Defect formation energy across tin vacancies in crystals that contain sulfur: progress toward a match

Which of 8 tin vacancies in crystals that contain sulfur has a defect formation energy of 5.9 eV, within 0.1 eV? To answer this, we calculated the defect formation energy of the candidates one at a time, with rev-vdW-DF2 in VASP 6.6.1. As a starting point, the maximum shift of a host atom of each candidate, obtained in earlier calculations, is given in the table below.

| candidate | crystal structure | defect | max. shift of a host atom (Å) |
|---|---|---|---|
| Sn2TeSe2S | Pm | Sn vacancy (next to 1 S, 3 Se and 2 Te), cell of 23 atoms | 1.25 |
| PtSnS4 | P-3m1 | Sn vacancy, cell of 23 atoms | 1.05 |
| GeSn3Se4S4 | P-3m1 | Sn vacancy (next to 3 S and 3 Se), cell of 35 atoms | 2.78 |
| SnS2 | CdI2 type | Sn vacancy, cell of 26 atoms | 0.07 |
| TaPtSnS6 | P3m1 | Sn vacancy, cell of 35 atoms | 1.10 |
| PtSnSe3S | P3m1 | Sn vacancy, cell of 23 atoms | 0.19 |
| HfSnS4 | P3m1 | Sn vacancy, cell of 23 atoms | 1.31 |
| SnSeS | P6_3mc | Sn vacancy, cell of 23 atoms | 1.11 |

Among tin vacancies in crystals that contain sulfur, a larger maximum shift of a host atom has generally gone together with a lower defect formation energy in earlier results, so the search was steered accordingly. We began with the Sn vacancy in PtSnSe3S and obtained a defect formation energy of 3.7 eV. As that fell short of the target, the Sn vacancy in SnS2 followed, a crystal with a smaller maximum shift of a host atom (0.07 Å), and it gave 5.9 eV. With this result the sought crystal had been found, and no further candidates were examined.